**Screening crystals that contain fluorine for a target minimum direct gap**

The target is a minimum direct gap of 4.68 eV, within 0.10 eV, among 13 crystals that contain fluorine. The minimum direct gap is obtained for one candidate at a time from WC calculations in GPAW. The crystal structures used here had previously been relaxed with PBE.

Prior to the search, the mean atomic mass of each candidate is known. These values are given below.

```
candidate	mean atomic mass (u)
KInF4 (I4/mcm)	38.32
RbKGeF6 (P3m1)	34.58
CsRbGeF6 (P3m1)	45.00
KAuF4 (I4/mcm)	52.01
RbNaGeF6 (P3m1)	32.79
CaMgF4 (P4/mmm)	23.40
RbBe2BO3F2 (R32)	22.26
BiF3 (Pnma)	66.49
SnF2 (P4_12_12)	52.24
NaLiAs2F12 (R-3m)	25.48
Li2HfF6 (P-31m)	34.04
MgF2 (rutile)	20.77
KGaF4 (I4/mcm)	30.80
```

For crystals that contain fluorine, earlier results indicate that the minimum direct gap is mostly smaller where the mean atomic mass is higher. The choice of the next candidate follows this.

The first candidate is KInF4, whose minimum direct gap comes out as 3.21 eV.

The result lies below the target. Moving to a lower mean atomic mass, the next candidate is CaMgF4, at 23.40 u, and it gives 6.18 eV.

A straight line through the last two results puts the target at a mean atomic mass of about 30.94 u. Of the remaining candidates, KGaF4 comes nearest (30.80 u), and it gives 4.62 eV.

The result matches the target of 4.68 eV, so this is the crystal that was looked for.